The aim was to find the pressure that brings the mean nearest-neighbour distance of TaAs (I4_1md) to 2.557 Å, within a tolerance of 0.002 Å, on the basis of LDA calculations carried out in ABINIT. Runs can be carried out only at 0, 4, 8 and 12 GPa, with no intermediate settings.

A first calculation at 0 GPa gives a value of 2.573 Å. It is known that pressure usually brings the atoms closer together. As the value reached so far is too high, the search moves to the side this points to, where 4 GPa gives 2.556 Å. Since this is within the tolerance, the search is complete after two runs.